To find the biaxial strain in the (0001) plane at which the minimum direct gap of La2SeO2 (P-3m1) comes to 2.465 eV within 0.010 eV, we ran PBE calculations in VASP 6.6.1. Only the settings -3, -2, -1 and 0 % were available for the runs.

At 0 %, the first calculation gave 2.534 eV. After the first run at the end of the range gave too high a value, the only settings left were on one side of it. We ran -2 % next. The result was 2.390 eV. From a linear estimate through the last two runs, the target lay at about -1.0 %. We ran the nearest available setting, -1 %, and got 2.465 eV. This was within the tolerance, so the search ended after three runs.

The runs described above are collected in the following table, in the order they were made.

```
strain (%)  minimum direct gap (eV)
0                             2.534
-2                            2.390
-1                            2.465
```